The task for Al5In2 (C2/m) is to find the biaxial strain in the (100) plane that brings its volume per atom to 19.09 Å³, within 0.02 Å³, using PET-OMAD-S calculations in UPET. We can run at -1, -0.5, 0, +0.5 and +1 %, with nothing in between.

The search starts at -0.5 %, which gives 19.18 Å³. Current result is too high, and stretching a crystal usually gives it more volume. That points to -1 %, which comes out at 19.09 Å³. That is within tolerance, so the search stops here.